### Finding a crystal with a set density among crystals of the CsCl type that contain nitrogen

We have 8 crystals of the CsCl type that contain nitrogen and want one with a density of 3.977 g/cm³, allowing 0.400 g/cm³. Calculations with PBE in the unnamed code are made for one candidate at a time.

Each candidate's mean atomic mass is already available. The table below collects these values.

| candidate | mean atomic mass (u) |
|---|---|
| SiN | 21.05 |
| AlN | 20.49 |
| GeN | 43.32 |
| GaN | 41.87 |
| HfN | 96.25 |
| BN | 12.41 |
| TaN | 97.48 |
| AsN | 44.46 |

A useful guide comes from earlier results for crystals of the CsCl type that contain nitrogen. Those with a higher mean atomic mass mostly have a higher density, so we pick candidates with this in mind.

The first candidate is BN, and its density comes out as 3.299 g/cm³. The result is below the target. We therefore try AlN, with a higher mean atomic mass of 20.49 u, and obtain 3.810 g/cm³. That is close enough to the target of 3.977 g/cm³, so this crystal is our answer.